For MgO (rock salt), I look for the biaxial strain in the (110) plane at which the lattice thermal conductivity at 300 K comes to 31 W/(m K), within 1 W/(m K), using PET-OMat-S in UPET 0.3.1. Keep in mind that the setup allows -1, 0, +1 and +2 % and nothing else.

Starting at 0 %, I get a value of 43 W/(m K). The value is too high. With only one run I cannot tell the direction, so I try +1 % next and get 37 W/(m K). From the last two runs, a linear estimate gives about +2.0 %. The nearest available setting is +2 %, and there I get 32 W/(m K). That result is close enough to 31 W/(m K), and the search ends after three runs.